We determine the share of Se replaced by S at which the density of SbSeI (Pnma) reaches 5.641 g/cm³ to within 0.030 g/cm³, using PET-OMat-S+D3(BJ) calculations in UPET. Runs are available exclusively at 0, 25, 50, 75 and 100 %, and no intermediate settings were examined.

Starting at 75 %, we obtain 5.513 g/cm³. The value so far is below the target. To establish the direction of change, a second run is made at 25 %, returning 5.774 g/cm³. From a linear estimate through the last two points, the target should lie at roughly 50 %. At 50 %, the closest available setting, we obtain 5.638 g/cm³. The target is reproduced within the tolerance, and the search terminates at this point.